### Finding the strain along [001] under uniaxial stress that gives ZrTi3O8 (P-4m2) its target uniaxial stress

The question for ZrTi3O8 (P-4m2) is at which strain along [001] under uniaxial stress its uniaxial stress reaches 2.288 GPa, within 0.300 GPa. We answer it with PBE calculations in Quantum ESPRESSO. Keep in mind that the calculations can only be done at -3, -1.5, +1.5 and +3 %.

Our first run is at -3 %. It comes out at -3.732 GPa.

So far the result is too low. We know that more stretching needs more tensile stress, so that points to +1.5 % as the next setting. It gives 1.708 GPa.

Still short of the target after a step in the right direction, we continue to +3 %, which gives 3.314 GPa.

Bottom line: no available setting meets the tolerance. The results for neighbours +1.5 % and +3 % sit on either side of 2.288 GPa. The nearer one is +1.5 %, at 1.708 GPa, and a straight-line fit between the two reaches the target at about +2.0 %.